Determination of the biaxial strain in the (001) plane that sets the minimum direct gap of Zr2HfTiO8 (Immm)

To find the biaxial strain in the (001) plane giving Zr2HfTiO8 (Immm) a minimum direct gap of 2.567 eV (tolerance 0.010 eV), a series of PBEsol calculations was run in VASP. Only the settings -1.6, -0.8, 0, +0.8 and +1.6 % can be run.

A first calculation at 0 % yields 2.623 eV. The result exceeds the target. A second run at +1.6 %, needed to establish the direction, yields 2.507 eV. A straight line through the last two runs reaches the target at about +0.77 %. The nearest available setting is +0.8 %, which gives 2.566 eV. This is within the tolerance, and the search ends.